What biaxial strain in the (111) plane puts the mean nearest-neighbour distance of Tl2SiF6 (Fm-3m) at 1.9876 Å? Within 0.0010 Å is good enough. We try settings one by one with PBEsol in VASP. The choices are -3, -2, -1 and 0 %. Those are the only settings we can run.

First run: -3 %. Result: 1.9786 Å. Right now we are too low. Here is the physics: stretching a crystal usually moves its atoms apart. That points to -2 %. The result is 1.9846 Å. Right direction, too small a step. Next is 0 %. Result: 1.9972 Å. We know it's between -2 % and 0 %. Try -1 %. That gives 1.9908 Å. So the search ends without a match. The target is 1.9876 Å. It sits between -2 % and -1 %. There is no setting between those two. The best we have is -2 %, which gives 1.9846 Å. A linear estimate puts the target at about -1.5 %.